Using PBE in VASP, the biaxial strain in the (001) plane was adjusted from run to run to bring the mean nearest-neighbour distance of Li4CoCuO4 (P2/m) to 1.948 Å, within 0.001 Å. The available settings are limited to -1, -0.5, 0, +0.5 and +1 %.

At 0 %, the starting point, the result is 1.942 Å. The current value is too low, and stretching a crystal usually moves its atoms apart. The search therefore continued with +1 %, which produced 1.952 Å. A straight line through the last two runs reaches the target at about +0.60 %. The nearest available setting is +0.5 %, which gives 1.948 Å. That lies close enough to 1.948 Å, and the search stops after three runs.